This run series determines the biaxial strain in the (0001) plane at which the band gap of La2ZnP2Te (P-6m2) reaches 1.172 eV, within 0.005 eV. Each run is a PBEsol calculation in Quantum ESPRESSO 7.5. Structure relaxation was done in a separate step with PBE. Calculations are restricted to the settings -0.75, 0, +0.75 and +1.5 %.

The first run is at 0 %. It gives 1.134 eV. This value is too low. A single run does not show which direction raises it. A second run is therefore made at +0.75 %. It gives 1.163 eV.

More change in the same direction is needed. The next run uses +1.5 %. It yields 1.187 eV. No available setting meets the tolerance. The neighbouring settings +0.75 % and +1.5 % give results on either side of 1.172 eV. Of the two, +0.75 % comes closest, with 1.163 eV. Linear interpolation places the target near +1.03 %.